Looking for a target maximum zone-centre phonon frequency without LO shift among crystals of space group C2/m

The question here is which of 8 crystals of space group C2/m has a maximum zone-centre phonon frequency without LO shift of 528.41 cm⁻¹, within 10.00 cm⁻¹. We calculate the maximum zone-centre phonon frequency without LO shift for one candidate at a time with MACE-MPA-0 in MACE.

Here is the mean nearest-neighbour distance of each candidate, taken from earlier calculations.

```
candidate  mean nearest-neighbour distance (Å)
ScGaCu2O4                                 1.91
Pb5SeS4                                   3.01
ScAlCu2O4                                 1.89
KScHf2O6                                  2.07
Ta4Co7Cu                                  2.51
Li4MgPbO4                                 2.00
Mg3ZnO4                                   2.13
ScInCu2O4                                 1.93
```

For crystals of space group C2/m, earlier results suggest that the mean nearest-neighbour distance and the maximum zone-centre phonon frequency without LO shift tend to move in opposite directions: a larger mean nearest-neighbour distance mostly means a lower maximum zone-centre phonon frequency without LO shift. That guides which candidate to try.

First up is Li4MgPbO4, with a maximum zone-centre phonon frequency without LO shift of 593.50 cm⁻¹. To bring the value down, we choose a crystal with a larger mean nearest-neighbour distance, namely KScHf2O6 (2.07 Å). The result is 744.45 cm⁻¹. For KScHf2O6, the value went the wrong way despite the rule of thumb. Clearly the mean nearest-neighbour distance does not tell the whole story, but we keep going. To bring the value down, we choose a crystal with a larger mean nearest-neighbour distance, namely Ta4Co7Cu (2.51 Å). The result is 355.96 cm⁻¹. That is too low, so we pick a crystal with a smaller mean nearest-neighbour distance next: Mg3ZnO4, whose mean nearest-neighbour distance is 2.13 Å. It gives 524.42 cm⁻¹. The result falls inside the tolerance, so this crystal is the one we were after.